This search looks for the biaxial strain in the (001) plane that gives Si2GeO6 (C2) a volume per atom of 13.352 Å³, with a tolerance of 0.050 Å³. All runs use rigid-ion Morse in LAMMPS. The available settings are limited to -4.5, -3, -1.5 and 0 %.

A first calculation at 0 % yields 13.734 Å³.

It is known that stretching a crystal usually gives it more volume. The value so far being too high, -1.5 % was chosen next and gave 13.368 Å³. This meets the target of 13.352 Å³ within the tolerance, and the search stops after two runs.